Bi2S3 (single layer): the biaxial strain in its plane at which a target minimum direct gap is reached

For Bi2S3 (single layer), the biaxial strain in its plane is to be found at which the minimum direct gap comes to 1.40 eV, with a tolerance of 0.01 eV. The runs are done with LDA in GPAW 26.7.0. The runs are restricted to -2, -1, 0, +1 and +2 %.

The first run is made at 0 %, and 1.37 eV is obtained. The result is too low, and the direction cannot be told from a single run. At −2 %, 1.44 eV is then found.

The last two runs are joined by a straight line, which meets the target at about −0.9 %. The nearest setting, −1 %, gives 1.40 eV. Since the tolerance is satisfied, the search stops at this point, after three runs.